## Search for a target cohesive energy among crystals of three elements

Which of 11 crystals of three elements has a cohesive energy of 3.69 eV/atom, within 0.20 eV/atom? The cohesive energy is calculated for one candidate at a time with PBEsol in the unnamed code. Each candidate's mean atomic mass, known in advance, is given below.

| candidate | structure | mean atomic mass (u) |
|---|---|---|
| WSeS | P-3m1 | 98.3 |
| TiSeS | P3m1 | 53.0 |
| Ba2TiO4 | P4/mmm | 55.2 |
| ScOF | P2_1/c | 26.7 |
| ZrGeTe | P4/nmm | 97.2 |
| Sc3InN | Pm-3m | 52.7 |
| SnSeS | P3m1 | 76.6 |
| ZnSnP2 | I-42d | 61.5 |
| CsGeBr3 | Pm-3m | 89.1 |
| ScOF | P4/nmm | 26.7 |
| CsHgBr3 | cubic perovskite | 114.6 |

For crystals of three elements, earlier results indicate that the cohesive energy mostly falls as the mean atomic mass rises: a higher mean atomic mass usually means a lower cohesive energy. This informs the selection.

1. The first candidate, CsHgBr3, gives a cohesive energy of 2.25 eV/atom.
2. Since the value is too low, CsGeBr3 follows, with its lower mean atomic mass of 89.1 u. The result is 3.08 eV/atom.
3. A straight line through the last two results puts the target at a mean atomic mass of about 70.4 u. Of those left, SnSeS comes nearest (76.6 u) and gives 3.69 eV/atom.

It is thus the crystal sought, found after three runs.